Which of 10 crystals of space group R3m had an effective hole mass of 0.12 mₑ, to within 0.03 mₑ, was determined by calculating one candidate at a time with PBE in CP2K 2026.2. The following table gives the minimum direct gap of the candidates, as found in earlier calculations.

\begin{tabular}{lr}
\hline
candidate & minimum direct gap (eV) \\
\hline
HfSi6C7 & 1.405 \\
AlGa6P7 & 1.593 \\
Ga7As3P4 & 0.693 \\
AgNO3 & 2.225 \\
Ga7AsP6 & 1.112 \\
Al4As3P & 1.897 \\
KNbS3 & 1.325 \\
ZnPbTe2 & 1.198 \\
Al5Bi2Sb3 & 0.453 \\
Al2CS & 1.861 \\
\hline
\end{tabular}

Earlier results for crystals of space group R3m had shown that those with a larger minimum direct gap mostly had a larger effective hole mass. This guided the choice of candidates.

The search started with Al2CS, for which the result was 0.48 mₑ. The result exceeded the target, and AlGa6P7, whose minimum direct gap was 1.593 eV, was chosen for its smaller minimum direct gap. It gave 0.22 mₑ. A linear estimate from the last two results placed the target near a minimum direct gap of 1.490 eV. The closest remaining candidate was HfSi6C7, at 1.405 eV, which gave 0.81 mₑ. Contrary to the rule of thumb, HfSi6C7 gave a result further from the target. The minimum direct gap evidently did not decide everything, and the search continued. Since the value was above the target, the search moved to a smaller minimum direct gap with Ga7As3P4, at 0.693 eV, which gave 0.12 mₑ. Ga7As3P4 met the target with 0.12 mₑ, after four runs.